We searched 11 films that contain sulfur for a crystal whose electron affinity equals 1.65 eV to within 0.10 eV, calculating one candidate at a time with r2SCAN in VASP. The geometries used here were taken from earlier relaxations with PBEsol.

Values of the band gap from earlier calculations are given for all candidates in the table that follows.

| candidate | crystal structure | film | band gap (eV) |
|---|---|---|---|
| Zr2SO3(100) | – | 10 Å, S at the surface | 1.7 |
| CaS(110) | rock salt | 10.0 Å | 2.3 |
| Mg2SeS(11-20) | R-3m | 5.6 Å | 1.0 |
| Pb3TeSeS(110) | I4mm | 9.3 Å | 0.9 |
| MgSnCS(11-20) | R3m | 3.8 Å | 1.1 |
| Pb3Te2S(100) | I4/mmm | 8.9 Å | 0.9 |
| Na2S(001) | Pnma | 16.6 Å | 2.5 |
| La3B3S2O7(010) | – | 8 Å, S at the surface | 2.3 |
| CdHg2Te2S(010) | – | 14 Å, S at the surface | 0.4 |
| Li2S(110) | antifluorite | 16.0 Å | 4.0 |
| Cd5TeSe2S2(100) | Imm2 | 6.4 Å | 2.0 |

Earlier results for films that contain sulfur showed that those with a larger band gap mostly had a smaller electron affinity. This guided the choice of candidates.

For La3B3S2O7(010), the first crystal calculated, the result was 3.26 eV.

As the last result was too high, the search moved to a larger band gap and took Li2S(110) (4.0 eV), giving 1.67 eV.

This matched the target of 1.65 eV within the tolerance, so this crystal was the one being looked for.